A sequence of runs with PET-OMAD-S in UPET 0.3.1 is carried out to identify the biaxial strain in the (10-10) plane at which the volume per atom of MgCdSeS (P3m1) equals 24.80 Å³ within 0.05 Å³. The settings considered here are restricted to -2.4, -1.2, 0, +1.2 and +2.4 %.

The first run, at 0 %, yields 25.32 Å³. It is known that stretching a crystal usually gives it more volume. With the current value too high, the calculation was therefore repeated at -1.2 %, which yielded 25.06 Å³. A straight line through the last two runs reaches the target at about -2.4 %. The nearest available setting, -2.4 %, gives 24.78 Å³. With this value, the target of 24.80 Å³ is met within the tolerance, so the search was ended after three runs.